The task: find among 13 crystals that contain cobalt one whose volume per atom is 16.85 Å³, within 0.30 Å³. I worked through the candidates one at a time with PBE in VASP. The table gives the mean atomic mass of each candidate, which I knew beforehand:

```json
[
  {"candidate": "HfCo2NiSi4", "structure": "Pm", "mean atomic mass (u)": 58.4},
  {"candidate": "AlCoAg", "structure": "R3m", "mean atomic mass (u)": 64.6},
  {"candidate": "Fe2CoNi", "structure": "R3m", "mean atomic mass (u)": 57.3},
  {"candidate": "ZrCoCuAs", "structure": "I4_1/amd", "mean atomic mass (u)": 72.2},
  {"candidate": "Sm2TlCo12Sn11", "structure": "P-6m2", "mean atomic mass (u)": 96.9},
  {"candidate": "Fe2Co3Pd3", "structure": "P-4m2", "mean atomic mass (u)": 76.0},
  {"candidate": "V7Co6B2C6", "structure": "P6/m", "mean atomic mass (u)": 38.3},
  {"candidate": "Er3Co8Sn4", "structure": "P6_3mc", "mean atomic mass (u)": 96.5},
  {"candidate": "CoNiC2O6", "structure": "R-3", "mean atomic mass (u)": 23.8},
  {"candidate": "Zr4Co4Ge7", "structure": "I4/mmm", "mean atomic mass (u)": 73.9},
  {"candidate": "Li4MnCo3O8", "structure": "R-3m", "mean atomic mass (u)": 24.2},
  {"candidate": "V8CoNi3", "structure": "Pm-3m", "mean atomic mass (u)": 53.5},
  {"candidate": "ErCd2Co9", "structure": "R-3m", "mean atomic mass (u)": 76.9}
]
```

Earlier results offer a useful hint for crystals that contain cobalt. Those with a higher mean atomic mass mostly also have a larger volume per atom, so I chose with that in mind. I began with CoNiC2O6 and got 9.38 Å³. The value is too low, so the next candidate has a higher mean atomic mass: Er3Co8Sn4, at 96.5 u, giving 16.81 Å³. This is the crystal I was looking for, and the search ends after two runs.